# The pressure at which BeTe (zinc blende) reaches a given Young's modulus

To find the pressure at which BeTe (zinc blende) has a Young's modulus of 117.4 GPa (within 0.7 GPa), calculations were run with LDA using Quantum ESPRESSO. Calculations exist at 0, 2, 4 and 6 GPa. Settings in between were not run.

A first run is made at 6 GPa. It gives 121.4 GPa.

The search started at one end of the available settings. That first value is too high, so the remaining candidates all lie on one side, and 4 GPa comes next. Its result is 117.0 GPa.

This is within the tolerance, and the search ends after two runs.

For exactly 117.4 GPa, interpolation between the runs gives a setting of about 4.18 GPa.